Suppose we need the minimum direct gap of GaInP2 (P3m1) to be 0.61 eV, to within 0.01 eV. At which biaxial strain in the (0001) plane does that happen? Calculations with LDA in ABINIT can tell us. As a preparation step, all crystal structures were relaxed with PBEsol. You cannot pick any value you like here. Runs are possible at -2.4, -1.2, 0, +1.2 and +2.4 %, and at no other settings.

As a first run, we take 0 %. This gives 0.50 eV.

Too low so far. One run is not enough to tell the direction, so the next calculation is at −2.4 %, giving 0.61 eV. We are now within the tolerance, which ends the search after two runs.